Calculations with PBE, carried out in VASP, were used to determine the shear strain between [11-20] and [0001] at which the minimum direct gap of Si3Ge2 (R3m) equals 0.91 eV within 0.01 eV. Calculations are available only at the following settings: 0, +1.2, +2.4 and +3.6 %.

Starting at 0 %, the value obtained is 0.94 eV.

The search began at the end of the range of settings. That result exceeded the target, which leaves settings in only one direction. Accordingly, +2.4 % followed, with a result of 0.86 eV.

On a straight line through the last two results, the target lies at approximately +0.9 %. At +1.2 %, the closest available setting, the value is 0.91 eV.

This is within the tolerance, and the search ends here.